Worked exercise: using PBEsol in VASP, determine the biaxial strain in the (100) plane for which the electronic permittivity of BaTiO3 (P4mm) equals 6.365 to within 0.020. Runs are available at -1.5, -0.75, 0, +0.75 and +1.5 % only, so the answer must be sought among these settings.

A first calculation at 0 % yields 6.280. We are below the target, but with only one point we cannot say which way to move. A run at -1.5 % gives 6.462. A straight line through the last two runs reaches the target at about -0.70 %. The nearest available setting is -0.75 %, which gives 6.372. This is within the tolerance, so the search stops here.